### Finding the pressure that gives LaGa2BiO6 (P4/mmm) a chosen density

For LaGa2BiO6 (P4/mmm), we need the pressure at which its density comes to 8.086 g/cm³ within 0.030 g/cm³. We find it with PBE runs in VASP. Any run has to use one of 0, 3, 6, 9 and 12 GPa.

Starting at 12 GPa, the calculation yields 8.611 g/cm³. Next comes 9 GPa, chosen because pressure raises the density and the value so far is too high. This run gives 8.493 g/cm³.

From a straight line through the two latest results, the target should lie near -1.3 GPa. The closest setting, 0 GPa, gives 8.104 g/cm³. The target of 8.086 g/cm³ is thus met within the tolerance after three runs.